# A crystal with a wanted volume per atom among crystals of space group C222

We are given 12 crystals of space group C222 and need one with a volume per atom of 13.1 Å³, to within 0.5 Å³. Candidates are calculated one by one using PBEsol in VASP.

The mean atomic mass of each candidate is already known and listed below.

```
candidate	mean atomic mass (u)
HfTi3O8	38
Zr2WGe6	89
AuPdSn4Sb4	127
Zr2HfGeS8	58
Zn2CdTe3	104
Be2CdTe3	86
Sn2CO6	38
Ti2SiO6	24
NbV3O8	31
TiNb3O8	38
Zr2HfGeO8	47
ZrHfTiSnO8	47
```

To guide the choice, we use a trend from earlier results for crystals of space group C222: those with a higher mean atomic mass mostly have a larger volume per atom. A first calculation on HfTi3O8 returns 12.0 Å³. To bring the value up, the next candidate has a higher mean atomic mass: Zr2HfGeO8 (47 u). It returns 13.2 Å³. That result matches the target of 13.1 Å³, and the search stops after two runs.